Biaxial strain in the (0001) plane as a control on the in-plane stress of ZnBeTeSe (P3m1)

I sought the biaxial strain in the (0001) plane at which the in-plane stress of ZnBeTeSe (P3m1) comes to 1.81 GPa with a tolerance of 0.20 GPa, running PET-OMat-S calculations in UPET 0.3.1 at several settings. Calculations are available only at the following settings: -1.5, -0.75, +0.75 and +1.5 %.

The first run, at -0.75 %, gives -0.98 GPa.

It is known that more stretching needs more tensile stress. With the current value too low, this points me towards +0.75 %, where the result is 0.91 GPa.

On a linear estimate from the last two runs, the target lies at about +1.46 %. The next run was therefore at +1.5 %, which is as close as the settings allow, and it gives 1.75 GPa.

This lies within the tolerance of the target, so I end the search here, after three runs.

I summarise the runs of this section in the table below, keeping the order in which they were done.

<table>
<tr><th>strain (%)</th><th>in-plane stress (GPa)</th></tr>
<tr><td>-0.75</td><td>-0.98</td></tr>
<tr><td>0.75</td><td>0.91</td></tr>
<tr><td>1.5</td><td>1.75</td></tr>
</table>